**Search of crystals of space group C2/m that contain cobalt for a set value of Debye temperature**

Which of 10 crystals of space group C2/m that contain cobalt has a Debye temperature of 440.49 K, within 7.00 K? To answer this, the Debye temperature is calculated for one candidate at a time with PET-OMat-S in UPET. Earlier calculations provide the mean nearest-neighbour distance of every candidate, as listed in the following table.

```
candidate   mean nearest-neighbour distance (Å)
Co4RuSi10                                 2.302
Li3InCo2O6                                1.989
Li3Co2NiO6                                1.957
Fe3CoPt4                                  2.676
CoNi2Cu                                   2.480
MnCoNi2                                   2.480
Co5Pd3                                    2.546
Mn2FeCo5                                  2.453
Fe2Co4Ni                                  2.465
CoCuAu2                                   2.694
```

The choice is guided by earlier results for crystals of space group C2/m that contain cobalt: within that group, those with a larger mean nearest-neighbour distance mostly show a lower Debye temperature.

The first calculation, for Li3InCo2O6, yields 508.64 K. Too high, so the search moves to a larger mean nearest-neighbour distance. Co4RuSi10, at 2.302 Å, yields 484.55 K. Since the result exceeds the target, Fe2Co4Ni is chosen next for its larger mean nearest-neighbour distance of 2.465 Å. Its value is 394.56 K. A straight line through the last two results puts the target at a mean nearest-neighbour distance of about 2.382 Å. Of the candidates left, Mn2FeCo5 comes closest (2.453 Å), and it gives 439.70 K. The search therefore ends here, after four runs, with this crystal as the answer.